Using rev-vdW-DF2 in CP2K 2026.2, I search for the pressure at which the mean nearest-neighbour distance of HfSeS (P-3m1) equals 2.599 Å, within 0.002 Å. The settings at which I am able to carry out runs are 0, 2, 4 and 8 GPa.

A run at 0 GPa comes first, and it yields 2.612 Å.

My result is too high at this point. Since pressure usually brings the atoms closer together, the next setting should be 2 GPa. It gives 2.600 Å.

This result lies within the tolerance of the target value, so no further run is needed.